We ask at which pressure the lattice parameter a of Ca3NiReSe7 (I4mm) reaches 4.0366 Å, within 0.0040 Å. We answer this with PBEsol calculations in VASP 6.6.1. Calculations are available only at 0, 1.5, 3 and 4.5 GPa.

We begin with 0 GPa, which gives 4.1238 Å. The current result is too high. It is known that pressure usually shortens the lattice parameters. This points to 1.5 GPa, which yields 4.0902 Å.

A straight line through the last two runs reaches the target near 3.9 GPa. The nearest available setting is 4.5 GPa. It gives 4.0354 Å. With this result inside the tolerance, the search stops.